### Finding the biaxial strain in the (100) plane that gives NiP2 (C2/c) its target strain normal to the plane

This memo tracks a search: for NiP2 (C2/c), what biaxial strain in the (100) plane brings the strain normal to the plane to 0.81 % within 0.20 %? Each run uses LDA in CP2K 2026.2. We can run the calculations at -1.6, -0.8, +0.8 and +1.6 % and at no other settings.

Our first run is at +0.8 %. It comes out at −0.74 %. So far the result is too low. We know that a crystal that is stretched in a plane usually gets thinner across it, so that points to −1.6 % as the next setting. It gives 1.75 %. The straight line through the two most recent runs hits the target around −0.69 %. At −0.8 %, the nearest available setting, we get 0.82 %. Good enough: it is inside the tolerance band around 0.81 %, so no further runs are needed.